Selecting from crystals of space group P4/mmm by effective hole mass

The task is to find a crystal with an effective hole mass of 1.6 mₑ, within 0.1 mₑ, among 11 crystals of space group P4/mmm. The effective hole mass of each candidate is computed separately with r2SCAN in VASP.

The band gap of each candidate is known from earlier calculations and is listed below.

| candidate | band gap (eV) |
|---|---|
| NaAgSe | 0.4 |
| CsRbH2 | 2.5 |
| Ca2SO | 2.8 |
| KYZr2O6 | 3.3 |
| YAl5N6 | 1.0 |
| TaAlPb2O6 | 1.9 |
| K2SnPbF6 | 2.3 |
| SrCaPCl | 0.4 |
| Zr3SiO8 | 1.1 |
| SrCaTe2 | 2.1 |
| CsBe4P3 | 1.2 |

In earlier results for crystals of space group P4/mmm, crystals with a larger band gap mostly have a larger effective hole mass. This rule, which applies to crystals of space group P4/mmm, directs the search. The first candidate is CsRbH2. Its effective hole mass comes out as 0.8 mₑ. The result falls short of the target. We therefore choose KYZr2O6, whose band gap is larger (3.3 eV), and obtain 1.6 mₑ. This crystal is the one sought, and the search ends.